The aim is to find the biaxial strain in the (0001) plane that gives KAs4IO6 (P6/mmm) a minimum direct gap of 2.50 eV, to within 0.02 eV. We run calculations with PBE in VASP to find it. Only the following settings are possible for the runs: 0, +0.5, +1 and +1.5 %.

The first run is at 0 %. It gives 2.81 eV. The search started at one end of the range, and the result was too high. That leaves only the settings on one side. I chose +1 % for the next run. The result was 2.61 eV. We draw a straight line through the last two results. It meets the target at about +1.55 %. So we run at +1.5 %, the closest available setting, and get 2.51 eV. That is close enough to the target of 2.50 eV. The search stops here.